# Matching a required formation energy within a set of crystals of space group R-3m

For 11 crystals of space group R-3m, the aim is to find one with a formation energy of -1.751 eV/atom (tolerance 0.080 eV/atom). The formation energy was obtained one candidate at a time, using SevenNet-l3i5 in SevenNet 0.13.0.

The known values of mean atomic mass for all candidates are given in the following table.

```
candidate,mean atomic mass (u)
CoPtSi4,61
Ba2BrN,92
FeMo,76
NaCrSe2,58
Sc4AlN5,28
InCuSe2,84
GaFe2Ag4Si,80
Zr4C3N,52
RuW,142
Mg2Sc3AlO8,24
Cd2AuPtGe2,127
```

Earlier results for crystals of space group R-3m indicate that those with a higher mean atomic mass mostly have a higher formation energy, and the choice was guided by this. The first candidate is Ba2BrN, for which a formation energy of -1.267 eV/atom is obtained. Too high a value is obtained, so the search moves to a lower mean atomic mass. FeMo, at 76 u, gives 0.240 eV/atom. Against expectation from mean atomic mass, the result for FeMo is further off. Thus mean atomic mass is not all that counts, and the search proceeds. To bring the result down, Mg2Sc3AlO8 was tried, having a lower mean atomic mass of 24 u. It gives -3.166 eV/atom. From a straight line through the two most recent results, a mean atomic mass of about 46 u is expected to meet the target. Zr4C3N, with 52 u, is nearest among those left and yields -1.119 eV/atom. This is too high, so a crystal with a lower mean atomic mass is taken next: Sc4AlN5, with a mean atomic mass of 28 u. It gives -1.763 eV/atom. With the target of -1.751 eV/atom matched within tolerance, the search ends at this crystal after five runs.